# Hunting through crystals that contain zirconium for a target density

Using EAM in LAMMPS 22 Jul 2025, I searched 10 crystals that contain zirconium for a density of 11.1 g/cm³, within 0.3 g/cm³, one calculation at a time.

Here is the mean atomic mass of each candidate, known in advance:

```
candidate,structure,mean atomic mass (u)
ZrTi,P-6m2,69.55
ZrTa,R-3m,136.09
ZrTa,Cmmm,136.09
ZrW6,Fmmm,170.61
ZrTi5,P-62m,55.09
Zr2Al,I4/mcm,69.81
ZrTi,WC type,69.55
ZrTa2,I4/mmm,151.04
ZrTi,P4/mmm,69.55
Zr2Pd,I4/mmm,96.29
```

Earlier results offer a useful hint for crystals that contain zirconium. Those with a higher mean atomic mass mostly also have a higher density, so I chose with that in mind. First up is Zr2Al, with a density of 5.4 g/cm³. That is too low, so next comes a crystal with a higher mean atomic mass: ZrTa (R-3m), with 136.09 u. It gives 11.0 g/cm³. With this, the search is over: this crystal is the one I was after.